Control of band gap in HfSnSe2S2 (P3m1) by strain along [11-20] under uniaxial stress

Using LDA in Quantum ESPRESSO 7.5, runs at several settings of the strain along [11-20] under uniaxial stress are made until the band gap of HfSnSe2S2 (P3m1) lies within 0.01 eV of 0.42 eV. All calculations start from structures relaxed with r2SCAN+D3(BJ). The available settings are limited to -2.25, -1.5, -0.75 and 0 %.

At 0 %, the first run yields 0.55 eV. With the extreme setting already giving too high a value, only settings in one direction are left to test. Next is −1.5 %, with a result of 0.42 eV. This meets the target of 0.42 eV within the tolerance, and no further runs are needed.